Adjusting share of In replaced by Al to reach a target volume per atom for InP (zinc blende)

This search looks for the share of In replaced by Al at which the volume per atom of InP (zinc blende) equals 26.8 Å³ within 0.3 Å³. Each run is a GFN1-xTB calculation in tblite. The workflow only runs at a fixed set of settings, so I can choose among 0, 50, 75 and 100 % and no other values.

The first run, at 75 %, gives 22.7 Å³. This is too low. To learn which way to move, I run a second point at 50 %, which gives 23.8 Å³. That moved toward the target without reaching it. I continue in the same direction to 0 % and get 26.7 Å³. This result is close enough to the target of 26.8 Å³, and I end the search after three runs.